We look for the biaxial strain in the (0001) plane at which Al2SbP (R3m) has a volume per atom of 24.90 Å³. A result within 0.03 Å³ of this counts as a match. All runs use MACE-MPA-0 in MACE. We cannot choose any setting we like here. The only ones we can run are -1, -0.5, 0, +0.5 and +1 %.

The first run, at 0 %, gives 24.72 Å³. At this point the result is too low. Here a basic fact helps us: stretching a crystal usually gives it more volume. Following it, we choose +1 % for the next run and obtain 25.05 Å³.

If we draw a straight line through the last two results, it meets the target at roughly +0.55 %. We take the closest available setting, +0.5 %, and get 24.88 Å³. This is close enough to the target of 24.90 Å³, so the search ends after three runs.